Aim: among 16 crystals that contain oxygen, find one with a volume per atom of 13.98 Å³, within 0.60 Å³. Candidates are calculated one by one with PBEsol in VASP.

The mean atomic mass of each candidate is already known:

| candidate | mean atomic mass (u) |
|---|---|
| SrCeAlO4 (I4mm) | 45.53 |
| BaO (zinc blende) | 76.66 |
| Ca2MgNiO6 (P4/mmm) | 25.91 |
| Ba2CoSi2O7 (P-42_1m) | 41.81 |
| Sr4IrRuO8 (C2/m) | 55.13 |
| HfGe2SnO6 (P4/m) | 53.85 |
| Li6BiSbO8 (P2) | 31.27 |
| TeSO6 (R-3) | 31.96 |
| SrCaO2 (Pnma) | 39.92 |
| TiSi2SnO8 (P3m1) | 29.23 |
| NbInTe2O2 (P2_1) | 82.49 |
| LaFeAsO (P4/nmm) | 71.42 |
| Mg4SeO3 (Pm-3m) | 28.02 |
| Rb2CuAuO2 (C2/m) | 77.24 |
| TaVO4 (I4_1md) | 49.31 |
| La2CdSnO6 (P4/mmm) | 60.49 |

For crystals that contain oxygen, earlier results suggest that the volume per atom is mostly larger where the mean atomic mass is higher, so the choice follows the mean atomic mass. First candidate: TeSO6, with a volume per atom of 9.59 Å³. Since the result falls short of the target, the next candidate is chosen with a higher mean atomic mass. This is TaVO4, with a mean atomic mass of 49.31 u, and its calculation yields 10.87 Å³. To go up, the next choice is La2CdSnO6, whose mean atomic mass of 60.49 u is higher. It gives 14.15 Å³. The result for La2CdSnO6, 14.15 Å³, lies close enough to 13.98 Å³. This took three runs.